Biaxial strain in the (0001) plane required for a given density of states near the Fermi level in FeNi3 (R-3m)

Calculations (PBEsol, Quantum ESPRESSO) are used to find at which biaxial strain in the (0001) plane the density of states near the Fermi level of FeNi3 (R-3m) equals 1.175 states/eV per atom, to within 0.001 states/eV per atom. No settings other than -1.5, 0, +1.5 and +3 % can be run.

Run 1, at 0 %: 1.178 states/eV per atom.

Result too high. A second setting, −1.5 %, is tested to fix the direction. It gives 1.171 states/eV per atom.

Neither −1.5 % nor 0 % gives a result within the tolerance, although the target of 1.175 states/eV per atom lies between their results and no setting exists between the two. Closest result: 1.178 states/eV per atom, for 0 %. The target would be reached at about −0.6 % on a straight line between the two results.